The task is to find which of 14 indium-doped crystals has a change in volume per atom of 3.18 %, within 0.10 %. The change in volume per atom is calculated for one candidate at a time, with PET-OMat-S in UPET.

Earlier calculations provide the distance to the site's neighbours for each of the candidates, which we collect in the table below.

\begin{tabular}{lrrr}
\hline
candidate & crystal structure & defect & mean distance to neighbours (Å) \\
\hline
Ge3Sn & P6\_3mc & In-doped, cell of 32 atoms & 2.6888 \\
Si14GePb & P-42m & In-doped, cell of 32 atoms & 2.5787 \\
SiGe3O8 & P2/m & In-doped, cell of 48 atoms & 2.1022 \\
Si2Ge13Sn & P3m1 & In-doped, cell of 48 atoms & 2.6978 \\
Al6As5P & P3m1 & In-doped, cell of 36 atoms & 2.6258 \\
AlCo & P4/mmm & In-doped, −2\% biaxial strain in the (001) plane, cell of 32 atoms & 2.5363 \\
MgZn5O6 & Cm & In-doped, cell of 36 atoms & 2.1119 \\
MgCdSn2P4 & I-4 & In-doped, cell of 32 atoms & 2.6047 \\
MgPd2Pt5 & I4/mmm & In-doped, cell of 32 atoms & 2.8379 \\
Mg4ZnO5 & R-3m & In-doped, cell of 40 atoms & 2.2523 \\
Si3GeO8 & P2/m & In-doped, cell of 48 atoms & 2.0737 \\
Ti3PbO7 & P2\_1/m & In-doped, cell of 44 atoms & 2.1845 \\
Si5GeSn2 & P-42m & In-doped, cell of 32 atoms & 2.6046 \\
SnSb & rock salt & In-doped, cell of 32 atoms & 3.1386 \\
\hline
\end{tabular}

Since earlier results for indium-doped crystals show that a larger distance to the site's neighbours mostly comes with a smaller change in volume per atom, we choose the next candidate with this in mind.

We start with In-doped AlCo and obtain a change in volume per atom of 1.79 %. The result is too low, so we pick In-doped Mg4ZnO5, which has a smaller distance to the site's neighbours of 2.2523 Å. Its calculation gives 3.11 %. In-doped Mg4ZnO5 meets the target of 3.18 % with 3.11 %, after two runs.